Which of the 9 crystals of space group R3 that contain oxygen has a minimum direct gap of 4.869 eV, give or take 0.100 eV? I checked one candidate at a time with LDA calculations in SIESTA. Relaxation of the structures was done earlier, with PBEsol.

The table gives the mean atomic mass, known beforehand, for each candidate.

| candidate | mean atomic mass (u) |
|---|---|
| TaNbAg2O6 | 58.6 |
| Sc3InO6 | 34.6 |
| Y3Al4GaO12 | 31.8 |
| TiMn2SnO6 | 37.2 |
| GaIn3O6 | 51.0 |
| Sc3AlO6 | 25.8 |
| Sc3GaO6 | 30.1 |
| Na2TaNbO6 | 41.6 |
| Al3GaO6 | 24.7 |

Earlier results for crystals of space group R3 that contain oxygen show that those with a higher mean atomic mass mostly have a smaller minimum direct gap, so I used that to guide the choice. The first candidate was TiMn2SnO6, and its minimum direct gap came out as 0.674 eV. That is too low, so the next candidate needed a lower mean atomic mass: Al3GaO6, with 24.7 u. It gave 4.867 eV. That puts it within the tolerance, so I stopped the search with this crystal.